# Search over biaxial strain in the (001) plane for a set maximum zone-centre phonon frequency without LO shift of TaW (Cmmm)

Search for the biaxial strain in the (001) plane that brings the maximum zone-centre phonon frequency without LO shift of TaW (Cmmm) to 195.8 cm⁻¹, within 0.6 cm⁻¹, using PBEsol calculations in VASP 6.6.1. Only -1.2, 0, +1.2 and +2.4 % can be run, and nothing else is available.

The first calculation, at +2.4 %, comes out at 190.8 cm⁻¹. A value below the target at the end of the range leaves only one direction open. The run with 0 % comes next and gives 199.3 cm⁻¹. A straight line through the last two runs reaches the target at about +1.0 %. Nearest available setting is +1.2 %, which gives 195.6 cm⁻¹. That meets the target of 195.8 cm⁻¹ within tolerance. No further runs needed.